**Looking through crystals of four elements for the effective electron mass we are after**

The search runs over 14 crystals of four elements. The target effective electron mass is 0.16 mₑ, within 0.01 mₑ. One candidate at a time gets a PBE calculation in SIESTA. The atoms were not relaxed in these runs. That step had been done before, with r2SCAN. First, the known values. Earlier calculations give each candidate's minimum direct gap, as listed here.

```
candidate,structure,minimum direct gap (eV)
ScTaGe2O6,Amm2,3.072
ZrHfSn2O6,P4mm,2.095
AlInB2N4,Pm,0.993
NaHSO4,P2_1/c,5.912
Sc2AlIn2N5,C2/m,1.641
Cs2CdPbBr6,P4/mmm,2.056
Sr2ZrHfO6,P4mm,3.549
KHf2BiO6,P4/mmm,2.795
Ta2NbVO10,Pm,1.555
NaScHf2O6,Amm2,3.591
Li2TaNbO6,P4/m,2.346
Li2NbSbO6,P4/m,2.295
Ba2ZrTiO6,P4/mmm,2.326
HfGeSO2,P4/mmm,0.969
```

Here is a rule of thumb for crystals of four elements. When the minimum direct gap is larger, the effective electron mass is mostly larger, too. Earlier results support this, and we use it to choose.

1. The search begins with NaHSO4. Its effective electron mass is 0.55 mₑ.
2. The result is too high, so the next minimum direct gap should be smaller. NaScHf2O6 has 3.591 eV. It gives 0.68 mₑ.
3. The result for NaScHf2O6 moved away from the target. That goes against the rule of thumb. So the minimum direct gap is not all that matters. Since the result is too high, I moved to a crystal with a smaller minimum direct gap, namely Ta2NbVO10 (1.555 eV), which gives 1.57 mₑ.
4. The rule of thumb fails for Ta2NbVO10. Its result is further from the target. The minimum direct gap is only part of the picture. As the value exceeds the target, the next candidate should have a smaller minimum direct gap. This is HfGeSO2, at 0.969 eV, which gives 0.16 mₑ.

This is close enough to 0.16 mₑ. So this crystal is the one we wanted.